The aim of this numerical experiment is to find the biaxial strain in the (0001) plane at which the mean nearest-neighbour distance of MoTeS (R3m) reaches 2.5237 Å, within 0.0008 Å, using rev-vdW-DF2 calculations in VASP. Within the present set of calculations, the setting can take only the values -2.4, -1.6, -0.8 and 0 %, and values in between are not accessible.

We begin at −1.6 %, where the calculation yields 2.5188 Å. As the current result is too low and stretching a crystal usually moves its atoms apart, the search continues on the side this indicates, with −0.8 %. That run gives 2.5242 Å. That is close enough to the target, so the search stops at this point, having taken two runs.